Finding a crystal with a chosen band gap among crystals that contain lithium

Here we search among 15 crystals that contain lithium for a band gap of 1.54 eV. A result within 0.20 eV counts as a match. We calculate the candidates one after another with PBE0@PBE in GPAW. The atomic positions and cell shapes come from an earlier relaxation with PBE+D3(BJ).

The following table gives the mean atomic mass of each candidate. These values are known before the search begins.

| candidate | mean atomic mass (u) |
|---|---|
| LiBiBr2Cl2 (Cmmm) | 74.4 |
| LiAlI4 (P-4m2) | 90.3 |
| LiInP2O6 (C2) | 28.0 |
| LiPO3 (R3m) | 17.2 |
| LiIO4 (I4_1/a) | 33.0 |
| LiSbNF (R3m) | 40.4 |
| LiPNF (R3m) | 17.7 |
| LiHO (P4/nmm) | 8.0 |
| LiBiNF (R3m) | 62.2 |
| LiHO (P2_1/m) | 8.0 |
| Li3AuH4O4 (Cm) | 23.8 |
| LiBiCl4 (C2/m) | 59.6 |
| LiAsO3 (R3m) | 26.0 |
| LiAlI4 (I4_1md) | 90.3 |
| Li2NbPS6 (R3) | 33.0 |

Let us use what is already known about crystals that contain lithium. For these crystals, earlier results show that a higher mean atomic mass mostly comes with a smaller band gap, and this helps us decide which candidate to try.

We begin the search with LiBiBr2Cl2. The result is 4.19 eV.

The result is above the target. Moving to a higher mean atomic mass leads to LiAlI4 (P-4m2), whose mean atomic mass is 90.3 u. The calculation gives 1.60 eV.

We can stop here: this crystal meets the target of 1.54 eV.